Using vdW-DF-cx in SIESTA, we calculate the mean nearest-neighbour distance of 12 crystals that contain arsenic, one at a time, until we find one at 2.32 Å within 0.02 Å. The table below lists the mean atomic mass of each candidate, which is already known.

```
candidate   structure  mean atomic mass (u)
Al2AsP          P-4m2                  40.0
GeBi2As2I2       R-3m                 127.7
VAlAs2I2           Cm                  80.3
Mg4CdHgAs4         Pm                  71.0
GaAsP2S6           R3                  39.9
As2SeO2        I4/mmm                  52.2
CuGeAsS           R3m                  60.8
GaInSbAs           Cm                  95.3
In2AsP          P-4m2                  83.9
BaMgAsF        P4/nmm                  63.9
Y2AsPS8         I-4m2                  45.0
Al3AsPN          P3m1                  33.5
```

When choosing among crystals that contain arsenic, it helps that a higher mean atomic mass has mostly gone with a larger mean nearest-neighbour distance in earlier results for such crystals. We let this guide the search.

Starting with VAlAs2I2, we find a mean nearest-neighbour distance of 2.59 Å.

The value lies above the target, so we turn to As2SeO2, whose mean atomic mass of 52.2 u is lower. It comes out at 2.32 Å.

This is the crystal we were looking for.